Finding a crystal among crystals of three elements that has the wanted mean nearest-neighbour distance

We looked for a crystal with a mean nearest-neighbour distance of 2.7622 Å, give or take 0.0300 Å, among 12 crystals of three elements. Candidates were calculated one by one with PBEsol in VASP 6.6.1.

For each candidate, the mean atomic mass is already available:

<table>
<tr><th>candidate</th><th>structure</th><th>mean atomic mass (u)</th></tr>
<tr><td>NiAgSi4</td><td>P4/mmm</td><td>46</td></tr>
<tr><td>TiTaO4</td><td>I-4m2</td><td>49</td></tr>
<tr><td>InAgS2</td><td>P3m1</td><td>72</td></tr>
<tr><td>Sc3AuRh2</td><td>P-3m1</td><td>90</td></tr>
<tr><td>AlIn5N6</td><td>P-4m2</td><td>57</td></tr>
<tr><td>SiGeO4</td><td>Pmma</td><td>27</td></tr>
<tr><td>LiSbTe2</td><td>Pnnm</td><td>96</td></tr>
<tr><td>VWN2</td><td>Amm2</td><td>66</td></tr>
<tr><td>Li3Cu2Cl5</td><td>C2/m</td><td>33</td></tr>
<tr><td>Nb3WO8</td><td>P2/m</td><td>49</td></tr>
<tr><td>ZrSiC2</td><td>P6_3mc</td><td>36</td></tr>
<tr><td>ScGaN2</td><td>R-3m</td><td>36</td></tr>
</table>

In earlier results for crystals of three elements, the ones with a higher mean atomic mass have mostly had a larger mean nearest-neighbour distance too. We use this to pick the next candidate. The first candidate is InAgS2, with a mean nearest-neighbour distance of 2.4531 Å. Too low. We move to a higher mean atomic mass and try Sc3AuRh2 (90 u), which gives 2.7593 Å. This crystal is the one we were after, and the search ends.